## Search over biaxial strain in the (001) plane for a set in-plane stress of LuInAu2 (Heusler)

The question is which biaxial strain in the (001) plane brings the in-plane stress of LuInAu2 (Heusler) to 2.208 GPa, within 0.200 GPa. Calculations with PBE in SIESTA answer it. The set of possible settings is limited to -3, -1.5, +1.5 and +3 %.

The search starts at -3 %. The result is -1.995 GPa. So far the result is too low. Since more stretching needs more tensile stress, the next setting is +1.5 %. It gave 1.076 GPa.

A straight line through the last two results points to roughly +3.2 %. The next run uses +3 %, the nearest setting. It yields 2.232 GPa. The value falls inside the tolerance. The search took three runs in all.

The table lists every run described above, in the order made.

```
strain (%)	in-plane stress (GPa)
-3	-1.995
1.5	1.076
3	2.232
```